Which of these 10 crystals of space group Cm has an effective hole mass of 0.90 mₑ, within 0.03 mₑ? The effective hole mass is calculated with PBE in VASP, one candidate at a time. Earlier calculations give the minimum direct gap of each candidate, listed below.

\begin{tabular}{lr}
\hline
candidate & minimum direct gap (eV) \\
\hline
AlGa3P4 & 1.403 \\
YAlGa4N6 & 2.111 \\
Ga3In2P5 & 0.942 \\
Al4GaBN6 & 3.458 \\
Ge5Te4S & 0.656 \\
HfGeSn2N4 & 1.734 \\
MgZn5Te6 & 1.154 \\
Ga4TeSe2S & 0.918 \\
Sc2AlInN4 & 1.598 \\
ScAl4InN6 & 2.824 \\
\hline
\end{tabular}

The choice is guided by earlier results for crystals of space group Cm, where the effective hole mass is mostly larger when the minimum direct gap is larger. The search begins with Sc2AlInN4, at 0.49 mₑ. Too low. We move to a larger minimum direct gap and try ScAl4InN6 (2.824 eV), which gives 0.90 mₑ. This crystal is the one we were after, and the search ends.